# Which biaxial strain in the (10-10) plane brings the mean nearest-neighbour distance of Y5Pb3 (P6_3/mcm) to a set value?

The task is to find the biaxial strain in the (10-10) plane at which Y5Pb3 (P6_3/mcm) has a mean nearest-neighbour distance of 3.1392 Å, within 0.0007 Å. Calculations with r2SCAN in VASP 6.6.1 provide the answer. Only the settings 0, +1, +2 and +3 % are available for runs.

At +3 %, the first calculation yields 3.1496 Å. So far the result is too high. We know that stretching a crystal usually moves its atoms apart. This tells us which side to search, and the next run uses +2 %, which gives 3.1442 Å.

Drawing a straight line through the last two results puts the target near +1.1 %. The run at +1 %, the nearest setting, gives 3.1395 Å. The value is within the tolerance, and the search ends after three runs.